## Finding a crystal with a given lattice thermal conductivity at 300 K among crystals of space group P-4m2

The task is to find which of 11 crystals of space group P-4m2 has a lattice thermal conductivity at 300 K of 98.7 W/(m K), give or take 2.0 W/(m K). Each candidate is calculated in turn with PBEsol, using VASP 6.6.1.

To guide the choice, the table below gives the mean atomic mass of each candidate, which is known in advance.

```json
[
  {"candidate": "Cd3HgS4", "mean atomic mass (u)": 83.3},
  {"candidate": "Zn2SeS", "mean atomic mass (u)": 60.4},
  {"candidate": "Al5GaSb6", "mean atomic mass (u)": 77.9},
  {"candidate": "MgZnSe2", "mean atomic mass (u)": 61.9},
  {"candidate": "GaInAs2", "mean atomic mass (u)": 83.6},
  {"candidate": "MgHgSe2", "mean atomic mass (u)": 95.7},
  {"candidate": "In2AsP", "mean atomic mass (u)": 83.9},
  {"candidate": "Al3GaAs2N2", "mean atomic mass (u)": 41.1},
  {"candidate": "ScAl5N6", "mean atomic mass (u)": 22.0},
  {"candidate": "Al5GaP6", "mean atomic mass (u)": 32.5},
  {"candidate": "MgCdSe2", "mean atomic mass (u)": 73.7}
]
```

Previous results for crystals of space group P-4m2 point to a pattern. Those with a higher mean atomic mass tend to have a lower lattice thermal conductivity at 300 K, and this pattern steers the search.

1. The calculation for MgCdSe2, the first candidate, gives 6.5 W/(m K).
2. Since the value falls short, the search moves to ScAl5N6, whose mean atomic mass of 22.0 u is lower. It gives 98.7 W/(m K).

This is close enough to the target of 98.7 W/(m K), so this crystal is the one the search was looking for, found after two runs.